**Locating the biaxial strain in the (010) plane at which CoAuAs2S2 (P2_1) attains a given strain normal to the plane**

We seek the biaxial strain in the (010) plane at which the strain normal to the plane of CoAuAs2S2 (P2_1) equals 2.766 % to within 0.200 %. The calculations use PBE as implemented in VASP 6.6.1. Runs are limited to -3, -1.5, +1.5 and +3 %, and no intermediate settings are available.

The first run, at +3 %, gives -2.049 %. So far the value is too low. It is known that a crystal that is stretched in a plane usually gets thinner across it. The search therefore moves to -1.5 %, which gives 1.321 %. A straight line through the last two runs reaches the target at about -3.4 %. The nearest available setting is -3 %, which gives 2.873 %. This lies within the tolerance, and the search is complete after three runs in total.